**Identifying which of the crystals of space group P3m1 meets a set minimum optical phonon frequency**

Among 13 crystals of space group P3m1, a crystal with a minimum optical phonon frequency of 78.60 cm⁻¹, within 4.00 cm⁻¹, was sought. Candidates were calculated one after another using SevenNet-l3i5 in SevenNet.

Values of bulk modulus for each candidate, taken from earlier calculations, were as follows.

```
candidate    bulk modulus (GPa)
AlGa3In2N6               152.76
In6As5P                   49.66
Si5Sn7                    53.33
TiNbN2                   201.69
WSiC2                    244.42
Si5Ge6Sn                  68.18
Ti3Al2Mo3C4              189.45
TaNbVC3                  310.88
Ta2VWP4                  215.13
CoHgAsBr                  27.14
CuAgSn3                   56.41
TaVWC3                   300.30
TaNbN                    253.23
```

Candidates were picked using a trend seen in earlier results for crystals of space group P3m1, where those with a higher bulk modulus mostly showed a higher minimum optical phonon frequency. The search began with CoHgAsBr, whose minimum optical phonon frequency came out as 12.16 cm⁻¹. The result was below the target, so the next candidate had a higher bulk modulus. This was Ta2VWP4 (215.13 GPa), which gave 80.75 cm⁻¹. This crystal met the tolerance, and the search ended with it. In total, two runs were made.